**Target volume per atom of TaNb4N5 (R-3m): search over pressure**

Calculations with PBEsol in VASP were used to determine the pressure at which the volume per atom of TaNb4N5 (R-3m) reaches 10.17 Å³, within 0.02 Å³. No settings other than 0, 4, 8, 12 and 16 GPa were considered in the calculations.

The search is started at 8 GPa, where 10.26 Å³ is obtained. The next run used 16 GPa, which gave 10.06 Å³. This setting was chosen on the side indicated by physics, since pressure lowers the volume per atom and the preceding value was too high.

A linear estimate through the last two results gives about 11.6 GPa. The closest available setting, 12 GPa, is used next and yields 10.16 Å³. This meets the target: at 12 GPa, 10.16 Å³ is obtained. In total, three runs were made.